Target: a mean nearest-neighbour distance of 2.4354 Å within 0.0050 Å for MgIn2S4 (spinel). Variable: share of In replaced by Al. Calculations: PET-OMAD-S, UPET. Given: calculations can be carried out at 0, 25, 50, 75 and 100 % and at no intermediate or further setting.

At 0 %, the first run gives 2.5081 Å. Since the first run already sat at an end of the range and came out too high, every remaining candidate lies on one side of it. Next: 25 %. Result: 2.4737 Å. The last two runs, joined by a straight line, put the target near 53 %. Run at 50 %, the closest available: 2.4539 Å. A straight line through the last two runs reaches the target at about 73 %. The nearest available setting is 75 %, which gives 2.4369 Å. That meets the target of 2.4354 Å within the tolerance, so no further run is needed.